**Screening crystals that contain hafnium for a chosen transverse speed of sound**

Let's find a crystal among 12 crystals that contain hafnium whose transverse speed of sound is 3.6 km/s, within 0.1 km/s. We run UPET with PET-OMAD-S on one candidate at a time.

Earlier calculations give us the mean nearest-neighbour distance of every candidate, as listed here:

```
candidate  structure  mean nearest-neighbour distance (Å)
HfTa3B8       P6/mmm                                1.995
HfVWC3          P3m1                                2.150
Hf4SiC          Imma                                2.329
HfNbC2      I4_1/amd                                2.251
HfSnS4           I-4                                2.392
Hf2Cu         I4/mmm                                2.809
HfNbB4          Pmmm                                2.009
ZrHfTi2S8       C2/m                                2.440
HfAlIrRu       F-43m                                2.694
HfCu4S4        I-42m                                2.295
Hf3TiN4        Pm-3m                                2.217
Hf3VC2N2         R3m                                2.189
```

Among crystals that contain hafnium, earlier results show that a larger mean nearest-neighbour distance mostly comes with a lower transverse speed of sound. This guides which candidate we try next. First up is HfAlIrRu, with a transverse speed of sound of 2.9 km/s. With the value below the target, ZrHfTi2S8 is tried next for its smaller mean nearest-neighbour distance of 2.440 Å. The result is 2.6 km/s. That went the wrong way: ZrHfTi2S8 took us away from the target. The mean nearest-neighbour distance is only a rough guide. As the result falls short of the target, Hf3VC2N2, with a smaller mean nearest-neighbour distance of 2.189 Å, is calculated next and gives 3.7 km/s. That matches the target of 3.6 km/s, and we can stop after three runs.